Tuning the volume per atom of CdSnS2 (P4/mmm) by strain along [100] under uniaxial stress

For CdSnS2 (P4/mmm) I look for the strain along [100] under uniaxial stress that brings the volume per atom to 22.39 Å³ within 0.01 Å³. The runs are r2SCAN calculations done in GPAW. The available settings are limited to 0, +1, +2 and +3 %. No other settings can be run.

I start at 0 % and obtain 22.17 Å³. Because stretching a crystal usually gives it more volume, a value that is too low tells me which side to search. I choose +2 % and obtain 22.32 Å³. On a straight line through the last two runs the target lies at about +2.9 %, so I go to +3 %, the nearest setting on offer. It gives 22.39 Å³. With this value inside the tolerance, the search is complete after three runs.